For 14 crystals that contain sulfur, a band gap of 3.6 eV is sought, within 0.1 eV. One candidate at a time is calculated, using r2SCAN+D4 in VASP 6.6.1. A separate method, PBEsol, was used earlier to relax the structures.

For each candidate, the mean atomic mass is known in advance. The values are as follows.

| candidate | structure | mean atomic mass (u) |
|---|---|---|
| Zn2Cd3Te2S3 | Cm | 81.9 |
| Zn3Hg2SeS4 | Imm2 | 80.5 |
| K3Na5S4 | P-43m | 30.0 |
| Zn2Cd5Se6S | R3m | 85.6 |
| Ga2SeS2 | Cc | 56.5 |
| Na6LiAuS4 | C2/m | 39.2 |
| BeS | zinc blende | 20.5 |
| Mg3CdSe2S2 | Cmm2 | 50.9 |
| MgAg2SiS4 | I-4 | 49.5 |
| In2CuAgS4 | P-4m2 | 66.2 |
| Cu4SiCS6 | C2 | 40.6 |
| MgCd2TeS2 | P3m1 | 73.5 |
| AlGaS3 | Cm | 38.6 |
| InAgS2 | P-4m2 | 71.7 |

For crystals that contain sulfur, earlier results indicate that a higher mean atomic mass mostly goes with a smaller band gap. The candidates are chosen with this in mind.

The first choice is Zn2Cd3Te2S3, with a result of 1.2 eV.

The result is too low. A lower mean atomic mass is therefore sought. K3Na5S4 is chosen (30.0 u), and it gives 2.9 eV.

This is too low. So a crystal with a lower mean atomic mass is taken next: BeS, with 20.5 u. It gives 3.6 eV.

This crystal is accordingly the one looked for, and no further crystals are examined.